Here the question is which of 16 crystals of space group P4/nmm that contain fluorine reaches a band gap on the k-point mesh of 2.42 eV within 0.10 eV, answered by calculating one candidate at a time with PBE+U in VASP 6.6.1. A gap below 0.1 eV counts as zero. Already available for all candidates is the mean atomic mass, as listed here.

```
candidate	mean atomic mass (u)
FePb2O3F	76.7
CsRbMn2F8	40.0
Li2CoOF2	21.1
CsKV2F8	35.5
CsRbFe2F8	40.2
LiNiOF	25.2
Sr2CoO3F	43.0
CsRbV2F8	39.4
CsKCo2F8	36.8
Ba2MnO3F	56.7
MnPb2O3F	76.6
CsRbCo2F8	40.7
Ba2VO3F	56.1
Sr2MnO3F	42.5
Ba2NiO3F	57.2
LiNi2O2F	29.2
```

Earlier results for crystals of space group P4/nmm that contain fluorine show that those with a higher mean atomic mass mostly have a smaller band gap on the k-point mesh. This trend guided the choice of candidates.

The first candidate is Ba2NiO3F, with a calculated band gap on the k-point mesh of 0.00 eV.

Since the value is below the target, the next choice is LiNiOF, whose mean atomic mass is lower at 25.2 u. The result is 2.64 eV.

Joining the last two results by a straight line gives an estimated mean atomic mass of about 27.9 u, and LiNi2O2F, with 29.2 u, is the closest candidate left. Its result is 3.52 eV.

Against the expectation from the mean atomic mass, LiNi2O2F moves the result away from the target, showing that other factors matter as well. As the value is above the target, Sr2CoO3F is chosen next for its higher mean atomic mass of 43.0 u, and it gives 1.38 eV.

From a straight line through the two most recent results, the target corresponds to a mean atomic mass of roughly 36.3 u. The nearest remaining candidate, CsKCo2F8 (36.8 u), gives 2.29 eV.

A straight line through the last two results puts the target at a mean atomic mass of about 35.9 u. Of the remaining candidates, CsKV2F8 comes nearest (35.5 u) and gives 2.44 eV.

This matches 2.42 eV within the tolerance, and the search ends with this crystal.